# Screening crystals that contain nickel by Debye temperature

Question: which of 11 crystals that contain nickel has a Debye temperature of 239 K, within 10 K? We calculate the Debye temperature one candidate at a time, using PET-OMat-S+D3(BJ) in UPET. The mean atomic mass is already known for every candidate. It is listed below.

```
candidate              mean atomic mass (u)
K4MgNi3F12 (Im-3m)                     29.2
Lu3NiPt2Bi3 (Imm2)                    177.9
Ti2NiPtSi2 (Pmc2_1)                    67.6
LuY2Ni3Sb3 (P3m1)                      99.3
HfNiSi (half-Heusler)                  88.4
K4Mg3NiF12 (Im-3m)                     25.8
LuNiBi (half-Heusler)                 147.5
LuNiSb (half-Heusler)                 118.5
LuNiP (half-Heusler)                   88.2
K2NiCl4 (P4/mmm)                       39.8
Y2Ni2SiTe (R3m)                        75.1
```

Earlier results for crystals that contain nickel show a trend. Those with a higher mean atomic mass mostly have a lower Debye temperature. We use this to guide the choice.

For K4Mg3NiF12, the first candidate, we get 520 K.

The result is above the target. The next candidate should have a higher mean atomic mass. We take LuNiBi, whose mean atomic mass is 147.5 u, and get 274 K.

A straight line through the last two results puts the target at a mean atomic mass of about 164.8 u. Of the remaining candidates, Lu3NiPt2Bi3 comes nearest (177.9 u). It gives 233 K.

The result is close enough to the target. So this crystal is the one we wanted.